The question is which of 9 crystals of three elements has a maximum zone-centre phonon frequency without LO shift of 1805.0 cm⁻¹, within 20.0 cm⁻¹. We calculate the maximum zone-centre phonon frequency without LO shift with MACE-MPA-0 in MACE, one candidate at a time.

The table below lists the mean nearest-neighbour distance for every candidate, taken from earlier calculations.

```
candidate          mean nearest-neighbour distance (Å)
GaInS2 (R3m)                                     2.583
Co2Pd5Pt (Pm)                                    2.638
NbGeO4 (Cmmm)                                    1.959
Zr2GeO6 (Immm)                                   2.108
Hf4GeSn3 (P-43m)                                 2.688
TaGaO4 (P2/c)                                    1.951
FeNi2Pt (C2/m)                                   2.549
NaAlH4 (P4_2/nmc)                                1.772
Sn2Sb2O7 (Fd-3m)                                 2.140
```

We can lean on what is known for crystals of three elements. There, those with a larger mean nearest-neighbour distance have mostly shown a lower maximum zone-centre phonon frequency without LO shift, and this guides the choice.

Let's begin with TaGaO4. Its maximum zone-centre phonon frequency without LO shift is 796.2 cm⁻¹. The value is below the target, so we move to NaAlH4, with its smaller mean nearest-neighbour distance of 1.772 Å. It gives 1796.1 cm⁻¹. Since the result is within the tolerance of the target value, this is the crystal we wanted.